For ScGaS3 (P3m1), the aim is a mean nearest-neighbour distance of 2.349 Å, within 0.001 Å, and the quantity to be varied is the pressure. The calculations were carried out at the MACE-MPA-0+D3(BJ) level in MACE 0.3.16. Calculations are, however, available only at 0, 0.5, 1 and 1.5 GPa, so the answer must be drawn from these settings alone.

The first run, at 0 GPa, gives 2.358 Å.

Because pressure usually brings the atoms closer together, a value that is too high indicates which side of the range to explore. The next run, at 1 GPa, yields 2.352 Å.

Taking the last two results to lie on a straight line gives an estimate of about 1.50 GPa, and the run is made at the nearest available setting, 1.5 GPa. It gives 2.349 Å.

This agrees with the target of 2.349 Å to within the tolerance, and the search ends after three runs.